### Tuning the density of ZrTi2VSi4 (Pmm2) by pressure

To pin down the pressure at which ZrTi2VSi4 (Pmm2) had a density of 4.830 g/cm³, within 0.030 g/cm³, a series of PBEsol runs was made in the unnamed code. Only a fixed set of settings was available for the simulations: 0, 4, 8 and 16 GPa.

The initial run was made at 4 GPa and gave 4.992 g/cm³. With the current value too high, the search drew on a basic fact: pressure raises the density. Following it, the next run was made at 0 GPa and gave 4.849 g/cm³. With that, the target of 4.830 g/cm³ was met, and the search stopped.